Task: find the pressure at which the volume per atom of AgAuPd2 (C2/m) reaches 14.6 Å³, within 0.1 Å³. Calculations with vdW-DF-cx in SIESTA answer this. The available settings are 0, 5, 10 and 15 GPa, and nothing in between can be run.

A first calculation at 0 GPa returns 15.8 Å³. Because pressure lowers the volume per atom, a value that is too high calls for a move toward 10 GPa. There the result is 15.0 Å³. A straight line through the last two runs reaches the target near 15.0 GPa. The nearest available setting is 15 GPa, which gives 14.7 Å³. Close enough to 14.6 Å³. The search stops after three runs.

All runs described above are listed below in the order they were made.

| pressure (GPa) | volume per atom (Å³) |
|---|---|
| 0 | 15.8 |
| 10 | 15.0 |
| 15 | 14.7 |